# Setting the pressure to get the target lattice parameter c for Y3CF5 (P-62m)

I wanted to find the pressure at which Y3CF5 (P-62m) has a lattice parameter c of 3.4658 Å (tolerance 0.0050 Å), so I ran GPAW with r2SCAN at several settings. Any run I do has to be at one of 0, 2, 4 and 6 GPa, as no other settings are possible.

At 0 GPa, the first result was 3.5044 Å.

The value so far was too high. Since pressure usually shortens the lattice parameters, I knew which side to go to, and the next run at 2 GPa gave 3.4690 Å.

Close enough to the target, so I stopped here.